Selecting among crystals that contain sodium by transverse speed of sound

Calculations with PET-MAD-S 1.6+D3(BJ) in UPET are run on one candidate at a time to find which of 10 crystals that contain sodium has a transverse speed of sound of 1.56 km/s, within 0.06 km/s.

Earlier calculations supply the volume per atom of the candidates, and the table below gathers these values.

\begin{tabular}{lr}
\hline
candidate & volume per atom (Å³) \\
\hline
NaAsF4 (R-3m) & 12.4 \\
NaHgSb (P6\_3/mmc) & 28.6 \\
NaLiSe (P4/nmm) & 21.0 \\
NaAgSe (P4/nmm) & 22.8 \\
Na8Se3S (Pm-3m) & 24.4 \\
NaAgCl2 (P4/mmm) & 21.3 \\
NaYF4 (R-3m) & 13.6 \\
NaIn2AgS4 (C2/m) & 20.3 \\
KNaSe (P4/nmm) & 30.4 \\
Na2LiF3 (Immm) & 10.6 \\
\hline
\end{tabular}

The choice of candidates followed a trend seen in earlier results for crystals that contain sodium, where a larger volume per atom mostly comes with a lower transverse speed of sound.

1. The search begins with NaAgCl2, and the calculation gives 1.85 km/s.
2. Since the value lies above the target, the search moves to a larger volume per atom and takes NaAgSe (22.8 Å³), which yields 1.58 km/s.

That result matches the target of 1.56 km/s, so this crystal is the one that was sought.